We want a volume per atom of 12.964 Å³ for Ni3PdSi4 (Pm), within 0.020 Å³. The setting to change is the biaxial strain in the (100) plane. All runs are PBE calculations in VASP. The available settings are -1, 0, +1 and +2 %. Runs at any other setting are not possible.

We begin with +2 % and obtain 13.233 Å³. From physics we know that stretching a crystal usually gives it more volume. The current value is too high, so we move to 0 %. The result is 12.962 Å³.

It is within the tolerance. So two runs were enough to reach the target. By interpolation, the setting for exactly 12.964 Å³ is about +0.01 %.